The question is which of 10 crystals that contain gallium has an effective electron mass of 0.17 mₑ, within 0.02 mₑ. The effective electron mass is calculated with PBEsol in the unnamed plane-wave code, one candidate at a time.

Values of the minimum direct gap, known from earlier calculations, are given for each candidate in the table below.

\begin{tabular}{lr}
\hline
candidate & minimum direct gap (eV) \\
\hline
NaLiGa2Se4 (C222\_1) & 1.892 \\
GaInC3N6 (R3c) & 2.030 \\
AlGaBP3 (P3m1) & 1.067 \\
GaIn3Cd2O8 (R-3m) & 1.040 \\
MgGaInO4 (Imma) & 2.205 \\
Sc5GaN6 (P-6m2) & 1.540 \\
GaIn5P6 (P31m) & 0.723 \\
GaAgSnS4 (I-4) & 1.346 \\
AlGaCu2O4 (R-3m) & 2.120 \\
Zn3GaInO6 (R3m) & 1.002 \\
\hline
\end{tabular}

For crystals that contain gallium, earlier results link a larger minimum direct gap with a larger effective electron mass in most cases, which indicates where to look next.

1. The search opens with Sc5GaN6, at 0.51 mₑ.
2. A value that is too high calls for a smaller minimum direct gap, so GaIn5P6, whose minimum direct gap is 0.723 eV, is calculated next, giving 0.06 mₑ.
3. A straight line through the last two results puts the target at a minimum direct gap of about 0.923 eV. Of the remaining candidates, Zn3GaInO6 comes nearest with 1.002 eV and gives 0.18 mₑ.

This crystal is the one sought, which ends the search after three runs.